**A target density among crystals of space group Cm**

Which of 12 crystals of space group Cm has a density of 4.73 g/cm³, within 0.10 g/cm³? The density is calculated with r2SCAN+D3(BJ) in VASP, one candidate at a time.

The known mean atomic masses of the candidates are listed below.

| candidate | mean atomic mass (u) |
|---|---|
| AlGaBN3 | 24.92 |
| Zr2TiSe5S | 73.03 |
| Ga3In3Te2Se4 | 93.73 |
| BiSb3S6 | 76.66 |
| BiSb3Te2Se4 | 114.53 |
| ReWMoS6 | 73.15 |
| W4SeS7 | 86.56 |
| Al6Te2Se3S | 57.17 |
| Sb4As2TeSe3 | 100.14 |
| Ga4TeSeS2 | 68.70 |
| Ga2In2SeS3 | 68.03 |
| NbPS4 | 42.02 |

Among crystals of space group Cm, a higher mean atomic mass mostly goes with a higher density, according to earlier results. The search uses this as a guide.

1. Ga2In2SeS3 is calculated first. The result is 4.57 g/cm³.
2. The result is below the target. A crystal with a higher mean atomic mass is next, Zr2TiSe5S at 73.03 u, and it gives 5.08 g/cm³.
3. Too high. The search moves to a lower mean atomic mass and takes Ga4TeSeS2 (68.70 u). Its result is 4.67 g/cm³.

This is the crystal the search was aiming for.